The question is which of 9 crystals of space group Cmmm has a Fermi velocity of 3.838 ×10⁵ m/s, within 0.070 ×10⁵ m/s. I calculated the Fermi velocity for one candidate at a time, with r2SCAN in VASP. The crystal structures had been relaxed beforehand with PBE, a different method from the one used here. The candidates and their known mean atomic mass:

```
candidate  mean atomic mass (u)
FeCo2Ni                    58.1
InAu                      155.9
HfW                       181.2
CoNiCu2                    61.2
V3Mn                       51.9
MnW                       119.4
Ti2AlGa                    48.1
NiCu2Pt                    95.2
Co2PdPt                   104.8
```

Earlier results for crystals of space group Cmmm show that those with a higher mean atomic mass mostly have a higher Fermi velocity. I used that to choose among the candidates.

The first candidate is InAu. Its Fermi velocity comes out as 9.613 ×10⁵ m/s. That is too high. So the next candidate has a lower mean atomic mass: V3Mn, at 51.9 u. It gives 3.857 ×10⁵ m/s. This is the one. The search among the crystals stops here.